This section describes a search among 11 sheets that contain selenium for an electron affinity of 4.050 eV (tolerance 0.040 eV). Candidates were calculated sequentially with PBEsol+D3(BJ) in GPAW 26.7.0. Prior to these calculations, the geometries were optimised with PBE+D3(BJ). Earlier calculations provide the band gap for every candidate. These values are collected in the following table.

```
candidate,form,band gap (eV)
Bi2Se2S,"parallel, Se over Se",0.7
Bi2TeSe2,2 layers,0.7
GeAsSe,single layer,1.9
Sb2Te2Se,3 layers,0.2
GaInSe2,4 layers,0.6
Bi2Sb4Te6Se3,2 layers,0.5
Ga2SeS,4 layers,1.4
Ga4TeSe3,2 layers,1.2
BiSb3Te5Se,2 layers,0.4
Ga3Te2Se,single layer,1.5
GaSe,single layer,2.0
```

For sheets that contain selenium, earlier calculations indicate that the electron affinity is mostly smaller where the band gap is larger. This relation informed the order in which candidates were examined. For GeAsSe, taken first, the result is 3.516 eV. The value lies below the target. The next candidate, Ga4TeSe3, has a smaller band gap of 1.2 eV and yields 4.062 eV. This is the crystal sought, identified after two runs.